The question was at which biaxial strain in the (001) plane the minimum direct gap of TaTlO4 (Cmc2_1) reaches 0.83 eV, within 0.02 eV. We answered it with PBE calculations in CP2K. The possible settings were -1.6, -0.8, 0, +0.8 and +1.6 %, and runs were restricted to these.

The first run, at 0 %, gave 0.99 eV. Too high. With only one point the direction was unclear, so we ran a second calculation at -0.8 %, which gave 1.07 eV. Following a straight line through the last two points, the target should be reached near +1.60 %. We used +1.6 %, the nearest available setting, and obtained 0.82 eV. This was close enough to 0.83 eV, which ended the search after three runs.